### A crystal with a set transverse speed of sound among crystals of space group I-4m2 that contain selenium

Search among 8 crystals of space group I-4m2 that contain selenium for a transverse speed of sound of 1.994 km/s within 0.020 km/s, calculating one candidate at a time with SevenNet-l3i5 in SevenNet.

Volume per atom for each candidate, from earlier calculations:

```
candidate  volume per atom (Å³)
MgZn2Se3                   24.8
Cd2HgSe2S                  29.0
MgCd2Se2S                  27.7
Hg5Te4Se                   35.7
Zn5Te4Se                   28.3
ZnCd2Se3                   27.7
ZnCd2Se2S                  26.5
BeCd2Se2S                  24.2
```

Among crystals of space group I-4m2 that contain selenium, a larger volume per atom has mostly gone with a lower transverse speed of sound in earlier results. The choice follows this. Run 1 is ZnCd2Se2S, with transverse speed of sound at 1.821 km/s. The result is too low, so BeCd2Se2S follows, its volume per atom smaller at 24.2 Å³. Result 1.991 km/s. This crystal meets the target of 1.994 km/s within tolerance. Search ends.